## Finding a target shear modulus among crystals of space group P4/mmm

To find, among 11 crystals of space group P4/mmm, the one with a shear modulus of 109 GPa, within 4 GPa, I calculated the candidates one by one using PET-OMAD-S in UPET.

The following table gives the mean nearest-neighbour distance of all the candidates, as found in earlier calculations.

```
candidate	mean nearest-neighbour distance (Å)
HfSF2	2.1452
GaAgTeSe	2.8011
NbCu	2.7355
LuYIn6	3.1985
PtWMo2	2.7710
Li2InAs	2.7533
NaBi	3.3876
ZrNbC2	2.2713
ScAlIr2	2.6736
Al2NiOs	2.5437
AlGaBi2	3.2194
```

Earlier results for crystals of space group P4/mmm show that those with a larger mean nearest-neighbour distance mostly have a lower shear modulus, and I used this to guide the choice.

The search began with ZrNbC2, at 154 GPa. That is too high, so next I took a crystal with a larger mean nearest-neighbour distance: ScAlIr2, whose mean nearest-neighbour distance is 2.6736 Å. It gave 102 GPa. The last two results, joined by a straight line, point to a mean nearest-neighbour distance of about 2.6194 Å. Among the remaining crystals Al2NiOs is closest, with 2.5437 Å, and it gave 110 GPa. This is therefore the crystal the search was meant to find, reached after three runs.